Here's a search for the strain along [100] under uniaxial stress at which SiO2 (C222_1) has a volume per atom of 14.705 Å³ (tolerance 0.020 Å³). All runs are PET-MAD-S 1.6, done in UPET. We can only run at -0.75, 0, +0.75 and +1.5 %, which means the closest match among those is the best we can report.

The first run, at 0 %, gives 14.831 Å³.

The value so far is too high. Since stretching a crystal usually gives it more volume, the next setting to try is -0.75 %, which gave 14.717 Å³.

So the answer is -0.75 %, where the value comes out at 14.717 Å³ (14.705 Å³ wanted), after two runs.